This search looks among 13 crystals that contain oxygen for a density of 4.954 g/cm³ within 0.100 g/cm³. Candidates are taken one by one, and each is calculated with MACE-MPA-0 in MACE. For all candidates, the mean atomic mass is known in advance:

| candidate | mean atomic mass (u) |
|---|---|
| Zr3Hf4TiO4 (Cm) | 91.6 |
| Ga2O3 (Pbcn) | 37.5 |
| HfNb3S4O4 (Cmmm) | 54.1 |
| HfCd4SnO8 (P2/m) | 62.5 |
| Rb6PbO5 (I4mm) | 66.7 |
| ZrGeO4 (P-4m2) | 38.0 |
| NaZrTiBiO6 (Cm) | 46.7 |
| BeCu3O4 (Cm) | 33.0 |
| CaMn2O4 (Fddd) | 30.6 |
| Ba2NbPbO6 (Amm2) | 67.1 |
| Sr2ZrTiO6 (Amm2) | 41.0 |
| MgZrAl2O6 (Pmma) | 26.5 |
| AlInO3 (R-3) | 38.0 |

Earlier results for crystals that contain oxygen show that those with a higher mean atomic mass mostly have a higher density, and we use this to guide the choice.

1. First, CaMn2O4 is calculated, with a result of 4.117 g/cm³.
2. The result is too low. Going to a higher mean atomic mass leads us to Sr2ZrTiO6 (mean atomic mass 41.0 u), with a result of 5.015 g/cm³.

This matches the target of 4.954 g/cm³ within the tolerance, so this crystal is the one we were looking for, found after two runs.